We want the pressure at which the density of In2SeS (Pmn2_1) comes to 6.3 g/cm³, give or take 0.1 g/cm³, and we are finding it with PBE in Quantum ESPRESSO 7.5. Only 0, 2, 4 and 6 GPa are open to us as settings for the runs.

The first run, at 0 GPa, gives 5.2 g/cm³. Our current value is too low, and pressure raises the density. That tells us which side to search, so the next setting was 4 GPa, giving 6.0 g/cm³. Drawing a straight line through the last two results puts the target near 5.5 GPa. We ran the closest available setting, 6 GPa, and got 6.3 g/cm³. With that inside the tolerance, we can stop. The search used three runs altogether.